We look for the biaxial strain in the (001) plane at which Ga2In2SbAs3 (Pm) has a mean nearest-neighbour distance of 2.5377 Å, within 0.0010 Å, and run PET-MAD-S 1.6 calculations in UPET to find it. The data set contains runs at 0, +1, +2 and +3 % only.

The first run, at 0 %, gives 2.5312 Å. So far the result is too low. Because stretching a crystal usually moves its atoms apart, the next run uses +2 % and obtains 2.5456 Å.

A straight line through the last two runs reaches the target at about +0.9 %. The nearest available setting is +1 %, which gives 2.5383 Å. That matches the target of 2.5377 Å within the tolerance, and the search ends after three runs.